To establish the pressure that gives Si3GeSn2 (I-4m2) a density of 4.49 g/cm³ (tolerance 0.01 g/cm³), a series of PBEsol calculations was performed with GPAW 26.7.0. Runs are available at 0, 1, 2 and 3 GPa and at no other settings.

The first run was performed at 0 GPa and gave 4.36 g/cm³.

It is known that pressure raises the density. With the current value too low, the search moved to 2 GPa, where the result was 4.49 g/cm³.

With this value inside the tolerance, the search was concluded.